Which of 12 crystals of space group I-4m2 has a minimum direct gap of 2.8 eV, within 0.1 eV? We calculate the minimum direct gap of one candidate at a time with HSEsol in VASP. The structures come from an earlier relaxation with PBE.

For each candidate, the table lists the mean atomic mass, which is known beforehand.

```
candidate  mean atomic mass (u)
ZrTiO4                     33.8
ZrGeO4                     38.0
Y2AlInN4                   47.0
CO2                        14.7
Al3SbAs2                   58.8
GaIn2N3                    56.9
ZnCd2S3                    64.4
Y2ScInN4                   49.2
Al3Ga2As5                  59.5
YSc2GaN4                   38.1
HfTiSi2O8                  34.2
YSc2InN4                   43.7
```

In earlier results for crystals of space group I-4m2, candidates whose mean atomic mass is higher mostly have a minimum direct gap that is smaller. This guides which one the search tries.

First up is ZrGeO4, yielding 4.8 eV. To bring the value down, we try Y2ScInN4, with a mean atomic mass of 49.2 u, which is higher. It returns 1.8 eV. The last two results, joined by a straight line, suggest a mean atomic mass of about 45.5 u. Among those left, Y2AlInN4 (47.0 u) fits best. Its result is 2.8 eV. The result meets the target of 2.8 eV, so this crystal is the answer.